**Search over biaxial strain in the (001) plane for a target band gap of GaCuSeS (Cc)**

Goal: the biaxial strain in the (001) plane at which the band gap of GaCuSeS (Cc) reaches 0.24 eV, within 0.01 eV. Calculations use PBE+D4 in CP2K. Structures come from an earlier relaxation with PBE. Calculations can be done for -0.75, 0, +0.75 and +1.5 % and for no other settings.

The search starts at -0.75 %, which gives 0.31 eV.

Run one was at an extreme setting. The value was above the target. Only one direction is left to search. +0.75 % was tried next. Result: 0.25 eV. This is within the tolerance. The search ends here.